Search over share of Te replaced by Se for a target lattice parameter a in MoTe2 (single layer)

This section follows a search for the share of Te replaced by Se that brings the lattice parameter a of MoTe2 (single layer) to 3.3108 Å, with a tolerance of 0.0100 Å, based on Stillinger-Weber runs in LAMMPS 22 Jul 2025. Runs are available at 0, 33.3, 66.7, 83.3 and 100 % and at no other settings, which means the setting in question can only be one of these.

The search begins at 0 %, where the result is 3.5756 Å.

With the first run placed at an extreme setting and its result too high, the remaining choices all lay on one side of it. The search therefore continued with 33.3 %, and the result there was 3.4839 Å.

A straight line through the last two runs reaches the target at about 96 %, so the nearest available setting, 100 %, is taken next and gives 3.3114 Å.

The result is within the tolerance of the target, which concludes the search.